The question is which of 11 crystals that contain selenium has an effective electron mass of 0.14 mₑ, within 0.01 mₑ. I calculate the effective electron mass with PBEsol in the unnamed plane-wave code, one candidate at a time.

Earlier calculations give the band gap for each candidate, as follows.

```
candidate          band gap (eV)
MgZnCd2Se4 (I-4)            1.13
Zn2CdTe2Se (Cm)             0.70
Ca6SeS5 (P-62m)             2.31
GaCuSiSe4 (I-4)             1.42
Mg8Te3Se4S (R-3m)           0.63
Cd4TeSe2S (Pm)              0.35
CdSnSe2 (R3m)               0.52
BeCd3Se2S2 (Cmm2)           1.27
MgCd3Se2S2 (P3m1)           0.85
YCuSeO (P4/nmm)             1.32
BeCd5Se3S3 (P3m1)           0.59
```

For crystals that contain selenium, earlier results link a larger band gap to a larger effective electron mass in most cases. That guided which candidate I took. Starting with YCuSeO, I obtain an effective electron mass of 0.23 mₑ. That is too high, so the next candidate should have a smaller band gap. I chose MgCd3Se2S2, whose band gap is 0.85 eV. It gives 0.11 mₑ. From the last two runs, a straight line reaches the target at a band gap of about 0.97 eV. I took MgZnCd2Se4 (1.13 eV), the nearest one left, and got 0.10 mₑ. The result for MgZnCd2Se4 moved away from the target, against the rule of thumb, so band gap is not the only factor. I continue the search. Since the result is below the target, I picked a crystal with a larger band gap: BeCd3Se2S2, at 1.27 eV. It gives 0.14 mₑ. The result meets the target value 0.14 mₑ, so this is the crystal I was looking for.